Target: a density of 6.04 g/cm³, within 0.10 g/cm³. Candidates: 10 crystals that contain sulfur. Method: MACE-MPA-0+D3(BJ) in MACE, one calculation per candidate. For every candidate, the mean atomic mass is known in advance, as the table shows.

\begin{tabular}{lr}
\hline
candidate & mean atomic mass (u) \\
\hline
Mo2SeS3 (Cm) & 61.18 \\
WS2 (R3m) & 82.65 \\
CdS (rock salt) & 72.23 \\
Mo3Te2Se3S (Cm) & 90.22 \\
ZnCd2Te2S (P3m1) & 96.24 \\
Na2C2SN2O (Pm) & 18.26 \\
LaBiS2O (P4/nmm) & 85.60 \\
Al2CuAuS4 (I-4) & 55.34 \\
MoSeS (P-3m1) & 68.99 \\
LiZr2BiS6 (Pmm2) & 59.07 \\
\hline
\end{tabular}

Earlier results for crystals that contain sulfur show that those with a higher mean atomic mass mostly have a higher density, which helps guide the choice.

First up is Mo3Te2Se3S, which gives 6.96 g/cm³.

That is too high, so a crystal with a lower mean atomic mass is next: WS2, whose mean atomic mass is 82.65 u. It gives 7.77 g/cm³.

The result for WS2 moved away from the target, against the rule of thumb, so mean atomic mass is not all that counts. The search goes on. Since the value is too high, the next candidate should have a lower mean atomic mass. LiZr2BiS6, with 59.07 u, gives 3.84 g/cm³.

A straight line through the last two results puts the target at a mean atomic mass of about 72.27 u. Of the crystals left, CdS comes nearest, at 72.23 u, and gives 5.98 g/cm³.

This crystal fits the target, and the search ends here.